### Screening crystals that contain hafnium for a target electronic permittivity

Which of 9 crystals that contain hafnium has an electronic permittivity of 4.775, within 0.040? This was determined by calculating the electronic permittivity of one candidate at a time in the unnamed plane-wave code with r2SCAN+D3(BJ). Geometries were taken from a previous relaxation with r2SCAN.

For each candidate, band gap is already known from earlier calculations and is listed here:

\begin{tabular}{lr}
\hline
candidate & band gap (eV) \\
\hline
HfCdO3 (R-3) & 3.6 \\
ZrHf3O8 (P1) & 4.4 \\
HfZnO3 (R-3) & 4.6 \\
ZrHfO4 (Pc) & 4.3 \\
Zr3HfO8 (P1) & 4.2 \\
ThHf2O6 (C2/m) & 5.6 \\
MgHfO3 (R-3) & 5.6 \\
SrHfO3 (R-3) & 5.2 \\
HfO2 (P2\_1/c) & 4.6 \\
\hline
\end{tabular}

Earlier results for crystals that contain hafnium indicate that those with a larger band gap mostly have a lower electronic permittivity, and the choice was guided by this. Starting with HfO2, a value of 4.541 is found. Too low a value is obtained, so the search moves to a smaller band gap. Zr3HfO8, at 4.2 eV, gives 4.777. This crystal meets the tolerance and is the one that was looked for.